Searching over the thickness of a film with (110) faces for a wanted electron affinity of Na2BrF (P4/mmm)

The electron affinity of Na2BrF (P4/mmm) depends on the thickness of a film with (110) faces. We look for the thickness of a film with (110) faces that gives 1.753 eV, within 0.003 eV. For this we run rSCAN calculations in VASP. The crystal structures were relaxed beforehand with PBE. The calculations can be done only at 5.6, 8.4, 11.2 and 14 Å.

The first setting tried is 5.6 Å. It yields 1.846 eV.

The first run was made at an extreme setting. Its result was too high. That leaves only the settings on one side. The next choice is 11.2 Å, which gives 1.761 eV.

The last step went the right way but not far enough. So we go further, to 14 Å. It gives 1.753 eV.

This value is close enough to the target. No further runs are needed.